## Selecting from crystals of two elements by maximum lasting d-shell moment

The target is a maximum lasting d-shell moment of 1.550 μB, within 0.060 μB. The candidates are 10 crystals of two elements. Each run uses PBEsol+DMFT in w2dynamics on one candidate. These calculations start from structures relaxed with r2SCAN. The calculations assume a paramagnet at 600 K.

The table shows the maximum instantaneous d-shell moment for each candidate. These values were obtained in earlier calculations.

\begin{tabular}{lr}
\hline
candidate & max. instantaneous moment of a d shell (μB) \\
\hline
VAl (Cmmm) & 1.875 \\
TaNi3 (I4/mmm) & 1.034 \\
Fe3Ge (P6\_3/mmc) & 2.244 \\
Mn2P (I4/mcm) & 2.081 \\
TiAl5 (R32) & 1.702 \\
Ti2O (CdI2 type) & 1.575 \\
Mn3Si (Cu3Au type) & 2.895 \\
RuW (Cmmm) & 1.510 \\
Ti3W5 (Im-3m) & 1.596 \\
V2O3 (R-3c) & 2.062 \\
\hline
\end{tabular}

Among crystals of two elements, a larger maximum instantaneous d-shell moment mostly goes with a larger maximum lasting d-shell moment. The search uses this to pick candidates.

The first run is for Mn3Si. It gives 2.367 μB. The result is too high. So the search turns to a smaller maximum instantaneous d-shell moment. The choice is Fe3Ge, at 2.244 μB. Its result is 1.586 μB. This is within the tolerance. This crystal is the one sought.